For Mo2TeSeS2 (P3m1), we seek the biaxial strain in the (0001) plane that brings the strain normal to the plane to −0.447 %, allowing a deviation of 0.100 %. The values come from GPAW 26.7.0 calculations with PBE+D3(BJ). Calculations are available at -2.4, -1.2, +1.2 and +2.4 % and at no other settings.

Starting at −1.2 % gives a value of 0.459 %. With the current result too high, the next step follows from the fact that a crystal that is stretched in a plane usually gets thinner across it. That step is +1.2 %, and its value is −0.459 %. The target of −0.447 % is thereby met within the tolerance, after two runs in all.